# Which of the crystals that contain ruthenium has the wanted Fermi velocity

Which of 13 crystals that contain ruthenium has a Fermi velocity of 6.7 ×10⁵ m/s, within 0.2 ×10⁵ m/s? We calculate the Fermi velocity one candidate at a time with LDA in VASP. Before the calculations, the structures were relaxed with PBE. The mean atomic mass of each candidate is already known:

\begin{tabular}{lr}
\hline
candidate & mean atomic mass (u) \\
\hline
VRuN2 (P4/mmm) & 45.01 \\
NiCu2Ru (Cm) & 71.71 \\
CdRuAsP (R3m) & 79.84 \\
Ni3Ru (R-3m) & 69.29 \\
RhRu (CsCl type) & 101.99 \\
LiCrRu2 (Heusler) & 65.27 \\
IrRu (P4/mmm) & 146.64 \\
Fe2NiRu (P4/mmm) & 67.86 \\
RhRu (R-3m) & 101.99 \\
HgRuBiP (R3m) & 135.40 \\
IrRu (WC type) & 146.64 \\
CoPdRu2 (P4/mmm) & 91.87 \\
TiRu (CsCl type) & 74.47 \\
\hline
\end{tabular}

Among crystals that contain ruthenium, mean atomic mass and Fermi velocity mostly rise together: a higher mean atomic mass tends to mean a higher Fermi velocity. This guides our choice.

1. The first candidate is Ni3Ru. Its Fermi velocity comes out as 2.3 ×10⁵ m/s.
2. Below target. IrRu (P4/mmm) has a higher mean atomic mass, 146.64 u, and gives 6.7 ×10⁵ m/s.

The result meets the target of 6.7 ×10⁵ m/s, so this is our crystal.